### On the share of In replaced by Ga required for a chosen maximum zone-centre vibration frequency in InBPN (P3m1)

We determine the share of In replaced by Ga at which the maximum zone-centre vibration frequency of InBPN (P3m1) reaches 891.6 cm⁻¹ to within 2.0 cm⁻¹, using r2SCAN calculations in the unnamed plane-wave code. No settings other than 0, 33.3, 66.7 and 100 % were included in the calculations.

Starting at 100 %, we obtain 868.8 cm⁻¹. Because the first run, performed at the limiting setting, fell short of the target, the search is confined to one side, and 33.3 % is evaluated next, yielding 892.1 cm⁻¹.

The target is reproduced within the tolerance, and the search terminates at this point. The interpolated setting for exactly 891.6 cm⁻¹ is approximately 34.7 %.